We search 15 crystals of space group C2/m for a formation energy of −1.678 eV/atom, with a tolerance of 0.100 eV/atom. Candidates are calculated one by one using LDA in SIESTA 5.4.2.

For guidance we use the mean atomic mass, which is known for all candidates:

| candidate | mean atomic mass (u) |
|---|---|
| CaMgSe2 | 56 |
| SrW2O6 | 61 |
| PdAs2S6 | 50 |
| MgGeO3 | 29 |
| ReMoS4 | 68 |
| ZnNiPt2 | 129 |
| GaTe | 99 |
| PtSn3Te8 | 131 |
| TiTaSe2S2 | 75 |
| Ge7C | 65 |
| Hf2SiGeO8 | 49 |
| GaSbS3 | 58 |
| SiO2 | 20 |
| Sb4Te5Se | 120 |
| Ge4Te3Se | 94 |

Earlier results for crystals of space group C2/m suggest a rule. Those with a higher mean atomic mass mostly show a higher formation energy, and this steers the choice.

For SiO2, the first candidate, the calculation gives −3.002 eV/atom.

Since the value is below the target, the next choice is GaSbS3, whose mean atomic mass is higher at 58 u. The result is −0.506 eV/atom.

A straight line through the last two results puts the target at a mean atomic mass of about 40 u. Of those left, Hf2SiGeO8 comes nearest (49 u), and it gives −3.149 eV/atom.

Drawing a straight line through the last two results gives a mean atomic mass of about 54 u for the target. Next, then, is CaMgSe2 (56 u), with −1.620 eV/atom.

The search ends with this crystal, which meets the target after four runs.